We want to find the biaxial strain in the (110) plane at which Ge4SnTe2Se3 (I4mm) attains a minimum direct gap of 0.360 eV, to within 0.009 eV. This is done with a series of calculations using r2SCAN in VASP. Runs can be made at -2, -1, 0, +1 and +2 %, but not at values in between or beyond these.

The search opens with a run at 0 %, and the result is 0.513 eV. The result is too high, but a single run leaves the direction open. A second calculation at +2 % gives 0.545 eV. Since the value moved away from the target, we reverse and try -1 %, which gives 0.431 eV. Drawing a straight line through the two latest results, we expect the target near -2.9 %. We therefore run at -2 %, the closest setting available, and obtain 0.357 eV. The result is close enough to the target value of 0.360 eV to fall within the tolerance, and the search is complete after four runs.